The search concerns 12 crystals of space group Pmm2, of which one with a maximum zone-centre phonon frequency without LO shift of 199.55 cm⁻¹ (within 20.00 cm⁻¹) is wanted. Each maximum zone-centre phonon frequency without LO shift is calculated separately with PET-OMat-S in UPET. Each candidate is listed below with its mean atomic mass, known in advance.

```
candidate   mean atomic mass (u)
NiIrSi2                    76.77
MoTeO6                     39.94
GaSbAsP                    74.34
Ti2TaWSi4                  71.61
GaBSbAs                    69.30
HfSnPb2S6                  90.40
MnFeCoNi5                  57.90
CuAuPtRu                  139.17
MgAlB2C2                   16.15
Zr2HfNbSi4                 70.77
HfNb7C2N6                  58.56
Ga2InBSb4                  94.01
```

Earlier results for crystals of space group Pmm2 show that a higher mean atomic mass mostly goes with a lower maximum zone-centre phonon frequency without LO shift. This is used to guide the choice.

The first candidate is MgAlB2C2, for which a maximum zone-centre phonon frequency without LO shift of 1285.93 cm⁻¹ is obtained. Too high a value is obtained, so the search moves to a higher mean atomic mass. For CuAuPtRu, with 139.17 u, the result is 195.07 cm⁻¹. This crystal is therefore the one sought, and the search is ended.